Tuning the volume per atom of SnO2 (rutile) by share of Sn replaced by Ge

The aim here is a volume per atom of 9.4 Å³ for SnO2 (rutile), accurate to 0.1 Å³, and the setting to vary is the share of Sn replaced by Ge. All runs use PBEsol in VASP. The calculations are limited to a fixed set of settings, namely 0, 25, 50, 75 and 100 %, and no values in between are available.

Starting at 50 %, we find 10.8 Å³. We are too high, but one run does not show which direction lowers the value. A second run at 75 % gives 10.1 Å³.

A linear estimate from the last two runs puts the target at roughly 100 %. The nearest setting is 100 %, which gives 9.4 Å³. This result is within the tolerance, so the search is finished.